Screening crystals of two elements for a target band gap

One of 16 crystals of two elements is wanted with a band gap of 1.8 eV, within 0.3 eV. Candidates are calculated one at a time with PBE+D3, using GPAW 26.7.0. The crystal structures used here had previously been brought to equilibrium with PBEsol.

The table below lists the mean atomic mass of each candidate, which is already known.

```
candidate          mean atomic mass (u)
SnO2 (P6_222)                      50.2
In2Se3 (Cc)                        93.3
CdO (zinc blende)                  64.2
SiC (Cm)                           20.0
SnO2 (P3_221)                      50.2
ZnCl2 (I-42d)                      45.4
InPb (C2/m)                       161.0
SiC (rock salt)                    20.0
ZnSe (wurtzite)                    72.2
SnO2 (I4_1/amd)                    50.2
BeO (P4_2/mnm)                     12.5
SiO2 (P2_13)                       20.0
BiCl3 (ReO3 type)                  78.8
Ag3Sn (Pmmn)                      110.6
BiSb (CsCl type)                  165.4
LiCl (rock salt)                   21.2
```

Earlier results for crystals of two elements offer a useful guide: among them, a higher mean atomic mass mostly goes with a smaller band gap. That pattern shapes the choice of which candidate to try.

1. For LiCl, the first crystal tried, the result is 6.5 eV.
2. The value lies above the target. A higher mean atomic mass is needed, and Ag3Sn, with 110.6 u, gives 0.0 eV.
3. Drawing a straight line through the two latest results suggests a mean atomic mass of roughly 85.8 u. The nearest remaining candidate is BiCl3, at 78.8 u, which yields 1.1 eV.
4. On a linear estimate from the last two results, the target lies at a mean atomic mass near 58.6 u. CdO, with 64.2 u, is the closest of the remaining crystals and gives 0.0 eV.
5. The result for CdO moved away from the target, against the rule of thumb, so the mean atomic mass is evidently not all that counts. The search goes on. Since the value is below the target, the search moves to a crystal with a lower mean atomic mass, namely SnO2 (P6_222) (50.2 u), which gives 2.0 eV.

That falls inside the tolerance, so this is the crystal the search set out to find.